Candidates: 13 crystals of space group R3m. Wanted: an elastic constant C11 of 492.1 GPa, tolerance 10.0 GPa. The elastic constant C11 is computed candidate by candidate with PBEsol in Quantum ESPRESSO 7.5. Known volumes per atom from earlier calculations, listed by candidate:

| candidate | volume per atom (Å³) |
|---|---|
| GaInAsP | 24.01 |
| ScGaN2 | 12.80 |
| MgZnSe2 | 24.16 |
| AlBPN | 11.44 |
| ScAl2GaN4 | 9.29 |
| AlBBiAs | 21.80 |
| ZnCdTe2 | 31.07 |
| ScInO3 | 12.70 |
| MgCdSeS | 25.34 |
| ScInS2 | 21.53 |
| CsGeCl3 | 29.48 |
| MgZnSeS | 22.38 |
| InAlN2 | 12.85 |

The search relies on earlier results for crystals of space group R3m. In these, the elastic constant C11 is mostly lower where the volume per atom is larger.

1. AlBBiAs is calculated first. It gives 144.2 GPa.
2. Too low. So the next pick has a smaller volume per atom. ScAl2GaN4, with 9.29 Å³, gives 498.7 GPa.

This is the crystal that was looked for. The search ends here.